The question was which of these 11 crystals that contain silicon reaches a density of 6.0 g/cm³, give or take 0.2 g/cm³. I worked through them one by one with PBEsol in VASP. These are the candidates, each with its known mean atomic mass:

| candidate | mean atomic mass (u) |
|---|---|
| W2MoSi6 (I4/mmm) | 70.2 |
| CaZrMn4Si4 (C2/m) | 46.3 |
| LuAgSi (P-62m) | 103.6 |
| HfTi3Si4 (Pm) | 54.3 |
| Ti2Ni2SiGe (P2_1/m) | 52.3 |
| VCrSiC (R3m) | 35.8 |
| HfTiTa2Si4 (Pmmm) | 87.6 |
| TiNbSiGe (Pmm2) | 60.4 |
| Ti2PtMoSi4 (Pm) | 62.4 |
| TiSi6C7 (R3m) | 21.5 |
| ZrSi2C3 (I-4m2) | 30.6 |

For crystals that contain silicon, previous results suggest that a higher mean atomic mass tends to mean a higher density, and I picked candidates accordingly.

First up was TiNbSiGe, at 6.5 g/cm³. Too high. Next I took HfTi3Si4, whose mean atomic mass is lower (54.3 u), and got 6.0 g/cm³. So this one fits, and I did not need to look further.